Screening crystals that contain cadmium for a target minimum optical phonon frequency

The search covers 10 crystals that contain cadmium, with the goal of a minimum optical phonon frequency of 28 cm⁻¹ within 2 cm⁻¹. One candidate at a time is calculated with PBEsol, run in the unnamed plane-wave code.

For each candidate, the volume per atom has been computed before. The following table lists these values.

```
candidate            volume per atom (Å³)
Mg2Zn2CdSe5 (I-4m2)                  24.9
SrCd4 (I4/mmm)                       25.8
BeCd2Se3 (P3m1)                      24.2
Mg2ZnCdSe4 (P3m1)                    25.7
Cd5Te2Se3 (R3m)                      30.5
Zn4CdTe4Se (Imm2)                    27.9
Zn5CdTe3Se3 (P3m1)                   26.0
ZnCdO2 (P-4m2)                       13.8
Sr2CdSe2F2 (P-4m2)                   21.7
Mn2Cd3Te5 (R-3m)                     25.2
```

Previous work on crystals that contain cadmium indicates that a larger volume per atom usually accompanies a lower minimum optical phonon frequency. This relation helps decide which candidate to try next.

The first calculation, for ZnCdO2, yields a minimum optical phonon frequency of 93 cm⁻¹.

The value is above the target. The next candidate therefore has a larger volume per atom: Zn5CdTe3Se3, at 26.0 Å³, gives 21 cm⁻¹.

A straight line through the last two results puts the target at a volume per atom of about 24.8 Å³. Of the crystals left, Mg2Zn2CdSe5 comes nearest (24.9 Å³), and it gives 40 cm⁻¹.

Joining the last two results with a straight line points to a volume per atom of about 25.6 Å³. Among those still untried, Mg2ZnCdSe4 (25.7 Å³) is nearest, and its result is 29 cm⁻¹.

The result falls within the tolerance, so this crystal is the one sought, found after four runs.